Adjusting the biaxial strain in the (0001) plane to reach a target mean nearest-neighbour distance in Cs6Cl4O (R-3c)

Our goal is a mean nearest-neighbour distance of 3.143 Å for Cs6Cl4O (R-3c), within 0.002 Å, and the setting we can change is the biaxial strain in the (0001) plane. We find it by running PBE calculations in VASP 6.6.1. Before we look for an answer, keep in mind that calculations can only be run at a fixed set of settings, namely -2, -1, 0, +1 and +2 %.

We begin at -2 %. This first run gives 3.110 Å. At this point the result is too low. Here a basic fact helps us: stretching a crystal usually moves its atoms apart. Following it, we choose 0 % for the next run and obtain 3.135 Å. The last two runs define a straight line, and that line reaches the target near +0.6 %. The closest setting on offer is +1 %. It gives 3.140 Å. A linear estimate from the last two runs puts the target at about +1.6 %. The nearest setting we can use is +2 %, which gives 3.144 Å. This is close enough to the target of 3.143 Å, so the search ends after four runs.